Target: a volume per atom of 22.95 Å³ for GaCuS2 (I-42d), within 0.40 Å³. To get there, the share of S replaced by Te is changed and each run is calculated in the unnamed code with HSE06. The available settings are 0, 25, 50, 75 and 100 %, and no others can be run.

Beginning with 0 %, the value comes out at 18.95 Å³. With the first run at the end of the range and the result too low, the search can only go one way. 50 % comes next and gives 22.95 Å³. This meets the target of 22.95 Å³. Search ends.